Suppose we need AlAs (NiAs type) with a density of states near the Fermi level of 0.32 states/eV per atom, within 0.01 states/eV per atom. Which share of As replaced by Sb achieves this? Calculations with OFR2 in VASP will tell. Calculations are available only at the following settings: 33.3, 66.7, 83.3 and 100 %.

To start, we try 33.3 %, which gives 0.29 states/eV per atom. Our first choice was an extreme setting, and it produced a value that is too low. Only one side of the range is left to search. Running 66.7 % gives 0.32 states/eV per atom. Here the result meets the target within the tolerance, and the search is complete after two runs.